Calculations with PBEsol in the unnamed plane-wave code were used to establish the biaxial strain in its plane at which CdBr2 (single layer) attained a film height of 3.11 Å, with a tolerance of 0.01 Å. The grid of settings comprised -0.75, 0, +0.75 and +1.5 % only.

At +1.5 %, the initial calculation yielded 3.05 Å. A value that was too low came from the first run, which used an extreme setting. The remaining settings all lay on one side, so 0 % was taken next, with a result of 3.11 Å. With this result inside the tolerance, the search ended.